The aim is to find the pressure at which GaAs (zinc blende) has a density of 5.118 g/cm³ (within 0.008 g/cm³), using PBE calculations carried out with CP2K. Only the settings 0, 0.5, 1, 1.5 and 2 GPa were accessible in the calculations.

The search begins at 0 GPa, where the result is 5.005 g/cm³. It is known that pressure raises the density. With the current value too low, 0.5 GPa is chosen next and yields 5.043 g/cm³.

A straight line through the last two runs reaches the target at about 1.49 GPa. The nearest available setting is 1.5 GPa, which gives 5.121 g/cm³. The result meets the target of 5.118 g/cm³ within the tolerance, which ends the search.